Which of 10 crystals of space group P3m1 has a maximum zone-centre phonon frequency without LO shift of 370.55 cm⁻¹, within 20.00 cm⁻¹? Calculations with PET-OMat-S in UPET 0.3.1 are run for one candidate at a time.

The table below lists the candidates together with their mean atomic mass, which is already known.

| candidate | mean atomic mass (u) |
|---|---|
| Fe3Ni2Pt | 80.0 |
| CoNi3SiGe | 56.0 |
| Hf2TaSiC2 | 98.3 |
| ZrVN2 | 42.5 |
| CrMoCN | 43.5 |
| Ga5InP6 | 54.1 |
| MnZnCd2O4 | 51.1 |
| Cu6SeS5 | 51.7 |
| Ti2VSiC4 | 27.9 |
| MgGeN2 | 31.2 |

Among crystals of space group P3m1, a higher mean atomic mass mostly goes with a smaller value of the maximum zone-centre phonon frequency without LO shift, according to earlier results. The search uses this relation.

The first candidate is MnZnCd2O4. Its maximum zone-centre phonon frequency without LO shift comes out as 515.51 cm⁻¹. The result is above the target. Moving to a higher mean atomic mass leads to Fe3Ni2Pt, whose mean atomic mass is 80.0 u. The calculation gives 258.23 cm⁻¹. This result is too low. A crystal with a lower mean atomic mass is taken next. This is CoNi3SiGe, with a mean atomic mass of 56.0 u, and it gives 364.25 cm⁻¹. This crystal meets the target of 370.55 cm⁻¹ within the tolerance. Three runs were needed in total.